The question was which of 11 crystals that contain tungsten would give a maximum zone-centre phonon frequency without LO shift of 150 cm⁻¹, with a tolerance of 30 cm⁻¹. Candidates were calculated one after the other with SevenNet-0 in SevenNet. The table below gives the mean atomic mass of every candidate, which was known beforehand.

| candidate | structure | mean atomic mass (u) |
|---|---|---|
| MnWSn | P6_3/mmc | 119.16 |
| WPb2TeO8 | I-4 | 71.15 |
| TaWMo2 | Cmm2 | 139.17 |
| Sr2WTeO8 | I-4 | 51.22 |
| VW7N8 | P3m1 | 90.62 |
| Ni2W | Cmcm | 100.41 |
| TaWCN | R3m | 97.70 |
| NbW3Si7Ge | Imm2 | 76.14 |
| MgWO4 | Cmcm | 45.36 |
| Zr2TiWSi4 | Pm | 65.81 |
| NbWMo2 | Heusler | 117.16 |

Earlier results for crystals that contain tungsten showed that those with a higher mean atomic mass mostly had a lower maximum zone-centre phonon frequency without LO shift, and this guided the choice of candidates.

We started with WPb2TeO8, which gave 848 cm⁻¹. Since the value was too high, the next candidate had a higher mean atomic mass. This was TaWMo2, with a mean atomic mass of 139.17 u, and it gave 177 cm⁻¹. That result matched 150 cm⁻¹ within the tolerance, so the search stopped after two runs.